# Selecting among crystals that contain caesium by volume per atom

The task is to find which of 14 crystals that contain caesium has a volume per atom of 39.71 Å³, within 0.90 Å³. The volume per atom is calculated for one candidate at a time with r2SCAN in VASP.

The mean atomic mass of each candidate is already known and is listed below.

```
candidate              mean atomic mass (u)
Cs2PtCl3F3 (Fmm2)                     69.36
Cs2S3 (Cmc2_1)                        72.40
CsAsI4 (Cmmm)                        119.24
Cs2MnF6 (Fm-3m)                       48.31
Cs2CdPbBr5Cl (Pmmm)                  102.04
CsCoCl3 (P6_3/mmc)                    59.64
CsRbPdCl6 (F-43m)                     59.72
CsRb3Li2In2Cl12 (R3m)                 52.91
CsCdP (P4/nmm)                        92.10
Cs2HgO2 (I4/mmm)                      99.68
CsCdN3O6 (R3)                         34.85
CsTlBr3 (Fm-3m)                      115.40
CsK2P (Heusler)                       60.52
Cs2Rb2Br2O (I4/mmm)                   87.51
```

Among crystals that contain caesium, a higher mean atomic mass mostly goes with a larger volume per atom, according to earlier results. This guides the choice of candidates. The search starts with CsCdP, which gives 30.08 Å³. The result is too low, so the next candidate has a higher mean atomic mass: CsAsI4, with 119.24 u. It gives 50.36 Å³. From the last two results, a linear estimate puts the target at about 104.99 u in mean atomic mass. Among those left, Cs2CdPbBr5Cl is nearest at 102.04 u, and its result is 37.38 Å³. To raise the result, the search moves to a higher mean atomic mass, choosing CsTlBr3 (115.40 u). Its result is 39.95 Å³. The result is close enough to the target, and the search stops at this crystal.